Search over 9 crystals that contain potassium for a minimum direct gap of 0.540 eV, to within 0.100 eV. Calculations: LDA in Quantum ESPRESSO, one crystal at a time. Before these runs the structures were relaxed with a different method, r2SCAN.

Each candidate's mean atomic mass, known beforehand, is listed below.

```
candidate           structure  mean atomic mass (u)
KTaO3        cubic perovskite                    54
KLaZrHfO6                 I-4                    54
KYSn2O6                  Amm2                    46
KLaZr2O6                I-42m                    46
K2PtF6                  P-3m1                    43
KSnI2Br                  Amm2                    98
KClO3                  P2_1/m                    25
KScAg4O4                I-4m2                    58
Cs2K3LiTeO2             P-4m2                    61
```

Earlier results for crystals that contain potassium show that those with a higher mean atomic mass mostly have a smaller minimum direct gap. Used this to choose the next candidate. Run 1: KLaZrHfO6, with a minimum direct gap of 3.808 eV. Too high, so next a crystal with a higher mean atomic mass: KSnI2Br (mean atomic mass 98 u), which gives 0.567 eV. This is the crystal sought (target 0.540 eV). Search stopped after two runs.